## A crystal with a target electron affinity among films with (110) faces

I searched 8 films with (110) faces for an electron affinity of 3.24 eV, with a tolerance of 0.07 eV, calculating one candidate at a time with vdW-DF-C09 in SIESTA. For the structures I used PBEsol relaxations done in advance, with a different method from the one used here. The table below lists the band gap of every candidate, as known from earlier calculations.

| candidate | crystal structure | film | band gap (eV) |
|---|---|---|---|
| RbInS2(110) | I-42d | 7.8 Å | 2.14 |
| Rb3I2Br(110) | P4/mmm | 12.1 Å | 3.56 |
| Sc3In2N5(110) | I4/mmm | 6.8 Å | 0.77 |
| GaP(110) | zinc blende | 17.3 Å | 0.98 |
| Ga2PN(110) | – | 8 Å, N at the surface | 0.15 |
| ZrHfO4(110) | I4_1/a | 5.4 Å | 2.84 |
| Ga2AsP(110) | – | 8 Å, As at the surface | 0.98 |
| ScAuSn(110) | half-Heusler | 4.5 Å | 0.41 |

Earlier results for films with (110) faces suggest that the electron affinity is mostly smaller when the band gap is larger. That guided my choice. I began with ScAuSn(110). Its electron affinity comes out at 3.59 eV. Since the value is too high, the next choice is Sc3In2N5(110), whose band gap is larger at 0.77 eV. The result is 3.27 eV. So this crystal is the answer, after two runs.